This search looked for a crystal among 10 crystals that contain silicon whose band gap was 3.30 eV to within 0.10 eV. Each candidate was calculated separately with PBE in GPAW 26.7.0. The following values of mean nearest-neighbour distance, one per candidate, came from earlier calculations.

\begin{tabular}{lr}
\hline
candidate & mean nearest-neighbour distance (Å) \\
\hline
Zr2HfSiO8 (P-4m2) & 1.99 \\
SiGe (R3m) & 2.41 \\
Si3C (Fmm2) & 1.95 \\
NiSi2 (I4/mmm) & 2.34 \\
Si3SnO8 (Fmm2) & 1.65 \\
Si7Ge3 (Imm2) & 2.38 \\
Si7Ge8Sn (P-4m2) & 2.45 \\
Ti2SiGe (P4/mmm) & 2.74 \\
TiSiO4 (P-3m1) & 1.70 \\
LaTaSi2O8 (I-4m2) & 1.76 \\
\hline
\end{tabular}

For crystals that contain silicon, earlier results indicated that band gap mostly fell as mean nearest-neighbour distance rose, with a larger mean nearest-neighbour distance giving a smaller band gap. Candidates were chosen accordingly. Si7Ge8Sn was calculated first and gave 0.34 eV. The value was too low. The search moved to a smaller mean nearest-neighbour distance with Si3SnO8 (1.65 Å), which gave 3.35 eV. This crystal was within the tolerance of the target, and the search ended after two runs.